At which biaxial strain in the (110) plane does the volume per atom of Zr3HfO8 (P-4m2) come to 11.501 Å³, within 0.040 Å³? This is answered with calculations using PBEsol in GPAW. At settings other than -1.5, 0, +1.5 and +3 %, no runs could be done.

Starting at -1.5 % gives a value of 10.735 Å³.

Up to this point the value was too low. It is known that stretching a crystal usually gives it more volume, so the search moved to +1.5 % and obtained 11.258 Å³.

A linear estimate based on the last two runs points to about +2.9 %. We therefore run at +3 %, the closest available setting, and obtain 11.519 Å³.

The result lies close enough to 11.501 Å³ to count as a match, and the search stopped here.